Control of lattice parameter b in W2MoSi6 (C222) by share of Si replaced by Ge

Using PBE in CP2K 2026.2, runs at several settings of the share of Si replaced by Ge are made until the lattice parameter b of W2MoSi6 (C222) lies within 0.020 Å of 7.995 Å. Calculations are available only at 0, 33.3, 50, 83.3 and 100 %.

A first calculation at 33.3 % gives 8.148 Å. The result is too high. With only one point the direction is unknown, so the next run is at 0 %, giving 7.989 Å. At 0 % the value is 7.989 Å, which meets the target of 7.995 Å. The search took two runs. An exact value of 7.995 Å corresponds, by interpolation between the runs, to about 1.3 %.